At which biaxial strain in the (0001) plane does TaSnS2 (P6_3/mmc) have a volume per atom of 20.82 Å³, within 0.07 Å³? We answer this question with r2SCAN calculations in VASP. Our runs are limited to the settings -1, 0, +1 and +2 %.

The search starts at 0 %, where the result is 20.99 Å³.

The current value is too high, and stretching a crystal usually gives it more volume. The next setting is therefore −1 %. It returns 20.63 Å³.

Settings −1 % and 0 % sit next to each other, and their results enclose 20.82 Å³. Neither one is close enough, so the search ends without a match. The nearest result comes from 0 % (20.99 Å³). Interpolating linearly between them gives about −0.5 %.